**Matching a target maximum zone-centre phonon frequency without LO shift of Ta3Mo3N4 (P4mm) through adjustment of the strain along [110] under uniaxial stress**

Calculations with PBE in the unnamed code are used to find the strain along [110] under uniaxial stress at which the maximum zone-centre phonon frequency without LO shift of Ta3Mo3N4 (P4mm) matches 588.9 cm⁻¹, with a tolerance of 0.4 cm⁻¹. Runs were possible at -0.5, 0, +0.5 and +1 % only, and the discussion below is confined to these settings.

At +0.5 %, the initial calculation yields a value of 591.9 cm⁻¹. As the value exceeds the target and the direction of change is not yet known, a second run is carried out at 0 %. It gives 589.1 cm⁻¹. The result agrees with the target of 588.9 cm⁻¹ to within the tolerance, so no further runs are required.